We seek, among 10 films that contain arsenic, a crystal whose electron affinity equals 4.02 eV to within 0.04 eV. Each candidate is computed in turn with revTPSS in VASP. The structures used here come from relaxations with PBEsol.

From earlier calculations, the band gap of every candidate is already known and is given in the following table.

| candidate | crystal structure | film | band gap (eV) |
|---|---|---|---|
| Ga3SbAs2(010) | Imm2 | 18.5 Å | 0.52 |
| SrCd2As2(0001) | P-3m1 | 22.0 Å | 0.40 |
| AlGaInAs3(11-20) | P3m1 | 6.2 Å | 0.33 |
| Ga5As2P3(11-20) | R3m | 5.9 Å | 0.25 |
| GaAs(110) | zinc blende | 8.0 Å | 0.97 |
| GaInAs2(11-20) | R3m | 8.3 Å | 1.09 |
| GaIn2As2P(010) | Cm | 6.2 Å | 0.40 |
| Ga2In2Sb3As(11-20) | – | 9 Å, As at the surface | 1.06 |
| In2SbAs(110) | – | 9 Å, Sb at the surface | 0.68 |
| AlGa2SbAs2(100) | Imm2 | 4.1 Å | 1.13 |

Within films that contain arsenic, previous results link a larger band gap mostly to a smaller electron affinity. The next candidate is chosen with this in mind. Starting with AlGaInAs3(11-20) yields 4.80 eV. Since the value is too high, GaAs(110) is tried next, having a larger band gap of 0.97 eV. It yields 4.01 eV. The result matches the target of 4.02 eV, so this crystal is the one sought.